Ti3Nb2C2N3 (R3m): setting the mean nearest-neighbour distance by biaxial strain in the (0001) plane

This entry tracks a search over biaxial strain in the (0001) plane for Ti3Nb2C2N3 (R3m). The target is a mean nearest-neighbour distance of 2.167 Å within 0.001 Å, and each run uses PBE in Quantum ESPRESSO. Runs can be done at 0, +0.75, +1.5 and +2.25 % only.

A first run is made at +1.5 % and gives 2.181 Å. With the value too high and the fact that stretching a crystal usually moves its atoms apart, +0.75 % is the next setting to run. It yields 2.173 Å. Fitting a straight line to the last pair of runs points to about +0.19 %. At 0 %, the nearest setting on offer, the result is 2.166 Å. This meets the tolerance. Search finished.